## Finding the biaxial strain in the (0001) plane at which HfNCl (R-3m) reaches a target mean nearest-neighbour distance

This section seeks the biaxial strain in the (0001) plane that brings the mean nearest-neighbour distance of HfNCl (R-3m) to 2.3365 Å, within 0.0010 Å. The calculations are done with PBE+D3(BJ) in VASP 6.6.1. Only the settings 0, +0.5, +1 and +1.5 % were available for the runs.

At 0 %, the first run yields 2.3150 Å.

It is known that stretching a crystal usually moves its atoms apart. With the present value too low, the next run therefore uses +1 %, which yields 2.3289 Å.

Drawing a straight line through the last two results puts the target at about +1.55 %, so the next run is at +1.5 %, the nearest setting available. It gives 2.3360 Å.

This is within the tolerance, so the search ends here.